Search over pressure for the target volume per atom of NaCuB2Te4 (I422)

The goal is the pressure that brings the volume per atom of NaCuB2Te4 (I422) to 19.37 Å³, with a tolerance of 0.10 Å³. The runs use PET-MAD-S 1.6 in UPET. Our setup supports runs at 0, 2, 4 and 8 GPa only.

Starting at 2 GPa, the calculation gives 21.29 Å³.

The current result is too high, and pressure lowers the volume per atom. The next run therefore uses 8 GPa and yields 19.39 Å³.

This lies within the tolerance of the target, so the search ends here.